**Finding the thickness of a film with (110) faces at which GaP (zinc blende) reached a chosen band gap**

The aim of this part was to find the thickness of a film with (110) faces at which the band gap of GaP (zinc blende) reached 1.298 eV, within 0.040 eV. To answer this, calculations were run with MS2 in GPAW. The crystal structures used here had been relaxed beforehand with PBEsol. For this question, the available settings were 5.8, 9.6, 13.5 and 17.3 Å, and each run used one of these values.

The first run, at 5.8 Å, gave 0.554 eV. Since the first run had been at the end of the available settings and its value was too low, the remaining candidates all lay on one side. Running 13.5 Å next gave 1.173 eV. The direction was right but the step was too small. A run further on, at 17.3 Å, gave 1.284 eV. The result was within the tolerance, and the search ended here after three runs.

The runs were recorded in the table below in the same order as they were made.

```
thickness (Å)  band gap (eV)
5.8                    0.554
13.5                   1.173
17.3                   1.284
```